For WMoTe2Se2 (P3m1), the strain along [1-100] under uniaxial stress giving a minimum direct gap of 1.749 eV within 0.005 eV is located with HSE06 calculations in VASP. All crystal structures were relaxed beforehand with PBE+D3(BJ). Calculations are available only at -2.4, -1.6, -0.8 and 0 %.

We start at 0 %, which gives 1.684 eV. The value from the first run, made at an extreme setting, is below the target. The search therefore moves to the settings on one side, starting with -0.8 %, which gives 1.718 eV. A straight line through the last two runs reaches the target at about -1.53 %. The nearest available setting, -1.6 %, gives 1.750 eV. The target of 1.749 eV is thus met within tolerance, after three runs.